For H4CSN2 (Pnma), the pressure that brings the lattice parameter b to 7.9487 Å within 0.0300 Å was sought through calculations with rVV10 in the unnamed plane-wave code. Only the values 0, 2, 4, 6 and 8 GPa can be sampled in the calculations.

The first run, at 0 GPa, gave 8.4900 Å. The result up to this point was too high. This, together with the fact that pressure usually shortens the lattice parameters, led to 4 GPa being calculated next, and 8.0624 Å was obtained.

A linear estimate from the last two runs places the target near 5.1 GPa. The run was made at 6 GPa, the closest setting available, and gave 7.9400 Å. This lies within the tolerance, and the search was ended after three runs.